The question is at which biaxial strain in the (0001) plane the volume per atom of TlPF6 (R-3m) reaches 15.4 Å³, within 0.1 Å³. Calculations with PBEsol in VASP 6.6.1 answer it. Runs are available only at -1, 0, +1 and +2 %.

The first setting is 0 %. It gives 15.0 Å³. The last result was too low. The next setting was chosen on the side indicated by a known effect. That effect is that stretching a crystal usually gives it more volume. With +2 %, the value is 15.4 Å³. The target of 15.4 Å³ is reached within the tolerance. The search ends here after two runs.